Searching crystals with the antifluorite structure for a chosen density

We looked among 10 crystals with the antifluorite structure for one whose density came to 3.62 g/cm³, within 0.30 g/cm³, calculating one candidate after another with PBE in VASP 6.6.1. For each candidate, the mean atomic mass was known beforehand:

```
candidate  mean atomic mass (u)
Ga2S                         57
Al2Pt                        83
Co2Ir                       103
In2Pt                       142
K2F                          32
Ga2Pt                       112
Ba2S                        102
Pb2C                        142
Nb2As                        87
Ca2Zr                        57
```

This rule held for crystals with the antifluorite structure in earlier results: those with a higher mean atomic mass mostly had a higher density. It shaped the order of the search.

1. The search began with K2F, which gave 1.72 g/cm³.
2. The result fell short, so a crystal with a higher mean atomic mass came next. Ga2S, at 57 u, gave 3.78 g/cm³.

That was close enough to 3.62 g/cm³, so this crystal was the one the search had been looking for. It took two runs.